Target: a mean nearest-neighbour distance of 2.39 Å for Zr2AlN (P6_3/mmc), within 0.01 Å. Parameter: thickness of a film with (10-10) faces. Method: PBEsol in Quantum ESPRESSO 7.5. Permitted settings for the runs: 5.6, 8.4, 11.2 and 14 Å.

The first run, at 11.2 Å, gives 2.37 Å. Too low. With a single point the direction is undetermined, so 14 Å is tried next and gives 2.39 Å. This is within the tolerance, and the search ends.